## How the mean nearest-neighbour distance of GaAlP2 (P-4m2) depends on strain along [100] under uniaxial stress

For GaAlP2 (P-4m2), I searched for the strain along [100] under uniaxial stress that gives a mean nearest-neighbour distance of 2.358 Å, within 0.001 Å. The runs used PBE+D3(BJ) in CP2K. The runs are limited to -1.5, -0.75, 0 and +0.75 %.

I started at −1.5 %. That gives 2.353 Å. The current value is too low. The relevant fact here is that stretching a crystal usually moves its atoms apart. Following it, the next setting is −0.75 %. That run gives 2.357 Å. This is close enough to 2.358 Å. The search ends after two runs.